Among 11 crystals that contain platinum, a crystal with a mean nearest-neighbour distance of 2.655 Å, within 0.020 Å, is sought. Each mean nearest-neighbour distance comes from a PET-OMat-S+D3(BJ) calculation in UPET, done one candidate after another. Each candidate's mean atomic mass is known beforehand and shown in the table below.

| candidate | structure | mean atomic mass (u) |
|---|---|---|
| HfPt2Se5S | Cm | 110.6 |
| PtH12C12N2Cl4 | P-1 | 16.8 |
| ZrPtGe | half-Heusler | 119.6 |
| Pt2Sn2SeS7 | P3m1 | 77.6 |
| ZrPtSi | half-Heusler | 104.8 |
| Pt2SnS6 | P-3m1 | 77.9 |
| K2PtC2 | P-3m1 | 59.5 |
| TiPtS4 | P2/m | 61.9 |
| Rb2PtS2 | Immm | 86.0 |
| PtSnSe2S2 | P2/m | 89.3 |
| TiPtSn | half-Heusler | 120.6 |

Among crystals that contain platinum, a higher mean atomic mass has mostly gone with a larger mean nearest-neighbour distance in earlier results. The search uses this as a guide.

First, HfPt2Se5S is calculated, giving 2.509 Å. TiPtSn follows, as its mean atomic mass of 120.6 u is higher and the last result was too low. The result is 2.669 Å. That value lies within the tolerance, and the search among crystals ends here after two runs.